## Finding the pressure that gives CdBr2 (P6_3mc) the wanted width of the top valence band

The question is at which pressure the width of the top valence band of CdBr2 (P6_3mc) reaches 0.85 eV, within 0.06 eV. We answer it with r2SCAN+rVV10 calculations in the unnamed code. We can only run the calculation at a fixed set of settings, namely 0, 1.8, 4.2, 9, 18, 30, 45 and 60 GPa.

Our first setting is 18 GPa, and it gives 1.02 eV. The result is too high. To find out which direction helps, we make a second run at 45 GPa, which comes out at 1.73 eV.

If we draw a straight line through the last two runs, it reaches the target at about 11.5 GPa. The nearest setting we can use is 9 GPa, and that gives 0.82 eV. That meets the target of 0.85 eV within the tolerance. The search took three runs in total.